Among 11 crystals of space group R-3m, the task is to find one with an elastic constant C13 of 103 GPa, within 3 GPa. The elastic constant C13 is calculated with PET-OMAD-S in UPET, one candidate at a time. From earlier calculations, the volume per atom is already known for each candidate. The values are as follows.

```
candidate	volume per atom (Å³)
Pb2HN	17.185
In2SbP	23.822
YZrN2	12.815
AlAuTe2	23.523
YHfN2	12.568
InCuO2	13.653
GaAuTe2	23.590
YSc2In2N5	12.329
Ba2CuClO2	24.489
K4PBr	39.522
Zn2GaIn3O8	12.139
```

Since earlier results for crystals of space group R-3m mostly pair a larger volume per atom with a lower elastic constant C13, the volume per atom of each candidate serves as a guide to its elastic constant C13.

1. Starting with YHfN2, the calculated elastic constant C13 is 120 GPa.
2. This is too high, so the next candidate has a larger volume per atom: Pb2HN, whose volume per atom is 17.185 Å³. It gives 24 GPa.
3. A straight line through the last two results puts the target at a volume per atom of about 13.386 Å³. Of the candidates left, InCuO2 comes nearest, at 13.653 Å³, and it gives 102 GPa.

This is the crystal the search was looking for.